# Search among crystals that contain tungsten for a given mean nearest-neighbour distance

This entry records a search among 12 crystals that contain tungsten for one with a mean nearest-neighbour distance of 2.66 Å, to within 0.02 Å. Candidates are calculated one after another using PET-MAD-S 1.6 in UPET. For all candidates, the mean atomic mass is available in advance. The values are as follows.

```
candidate         mean atomic mass (u)
HfNbWN3 (Imm2)                   82.88
WP2 (C2/m)                       81.93
WMo2 (Fmmm)                     125.25
WMo3 (Pmma)                     117.92
Ta2W2MoN5 (P3m1)                 89.56
HfTaW2N4 (Pmm2)                  97.89
TaWN2 (P3m1)                     98.20
CuIr2W (P4/mmm)                 157.96
TiW (P2_1/m)                    115.85
WPb3S6 (Fm-3m)                   99.78
W6C5 (C2/m)                     105.74
HfW2SnTe8 (C2/m)                140.47
```

Previous results for crystals that contain tungsten point to a common tendency, namely that a higher mean atomic mass mostly accompanies a larger mean nearest-neighbour distance. This informs the choice.

1. The first calculation, for TaWN2, yielded 1.96 Å.
2. Too low. Following the rule of thumb, CuIr2W was chosen next for its higher mean atomic mass of 157.96 u, and it gave 2.66 Å.

This identifies the crystal in question, and no further candidates were examined.